### Thickness of a film with (10-10) faces as a control parameter for the ionisation energy of LiBr (wurtzite)

For LiBr (wurtzite), we look for the thickness of a film with (10-10) faces that gives an ionisation energy of 7.078 eV, accepting a deviation of 0.004 eV. The runs are done with VASP at the PBEsol level. For this question, only the settings 3.6, 7.2, 10.7 and 14.3 Å are open to us in the runs.

We start at 10.7 Å and obtain 7.088 eV.

The value is above the target. A single run does not show the direction, so we try 3.6 Å next and obtain 7.225 eV.

The last step took us further from the target. Going to the other side, at 14.3 Å, gives 7.077 eV.

The result is within the tolerance, which completes the search. In total we made three runs.